# Finding the thickness of a film with (10-10) faces that gives CdTe (wurtzite) the wanted minimum direct gap

Let's find which thickness of a film with (10-10) faces brings the minimum direct gap of CdTe (wurtzite) to 2.15 eV, within 0.05 eV. The calculations use GLLB-SC in GPAW 26.7.0. The structures weren't relaxed again. They had been relaxed with PBE before. The set of possible runs is limited to 4, 8.1, 12.1 and 16.1 Å.

Our first setting is 8.1 Å, and it gives 2.38 eV. We're above the target, and from one run we can't see which way to go. The next run, at 16.1 Å, gives 1.92 eV. The runs at 8.1 Å and 16.1 Å lie on either side of the target. A setting in between, 12.1 Å, gives 2.12 eV. That is within the tolerance, so the search ends here, after three runs.

Here are all the runs described above, in the order they were made.

| thickness (Å) | minimum direct gap (eV) |
|---|---|
| 8.1 | 2.38 |
| 16.1 | 1.92 |
| 12.1 | 2.12 |